To find which of 12 crystals that contain chromium reaches a formation energy of −3.03 eV/atom within 0.10 eV/atom, the candidates are calculated one by one with LAK in VASP 6.6.1. The following table gives the known mean atomic mass of every candidate.

| candidate | mean atomic mass (u) |
|---|---|
| HfTi4CrN6 (P3m1) | 42.17 |
| CrMoC2 (P-3m1) | 42.99 |
| Cr3Mo (Fm-3m) | 62.98 |
| CrAlMo (I4mm) | 58.31 |
| Cr2In (I4/mmm) | 72.94 |
| CrMo3 (Fm-3m) | 84.96 |
| TiCrCN (P4/mmm) | 31.47 |
| TiCrSiC3 (P3m1) | 27.33 |
| K2CrF6 (Fm-3m) | 27.13 |
| CrTe (NiAs type) | 89.80 |
| RbKCrF6 (F-43m) | 32.28 |
| Cr2Ga (I4/mmm) | 57.91 |

The choice of the next candidate draws on earlier results for crystals that contain chromium: there, a higher mean atomic mass mostly accompanies a higher formation energy.

1. With Cr3Mo as the first candidate, the result is 0.50 eV/atom.
2. The result is too high, so the next candidate should have a lower mean atomic mass: K2CrF6, at 27.13 u, which gives −3.03 eV/atom.

Here the tolerance is met, and this crystal is the one that was looked for.